Choice of thickness of a film with (110) faces for a target electron affinity in CdTe (zinc blende)

The task in this entry is to find the thickness of a film with (110) faces at which the electron affinity of CdTe (zinc blende) comes to 3.434 eV, with a tolerance of 0.030 eV. I use revPBE in PySCF 2.15.1. The structures used here had been relaxed beforehand with PBEsol, not with the method of the calculations themselves. Only the settings 4.6, 6.9, 9.2 and 11.4 Å are open to calculation.

The run at 11.4 Å comes first and gives 3.537 eV. I began at an extreme setting, and the value came out too high. That leaves the settings on a single side, and of these I take 6.9 Å next. The result is 3.347 eV. The target lies between the results at 6.9 Å and 11.4 Å, so I run next at 9.2 Å, between the two. It gives 3.444 eV. With this value inside the tolerance, the search is complete after three runs.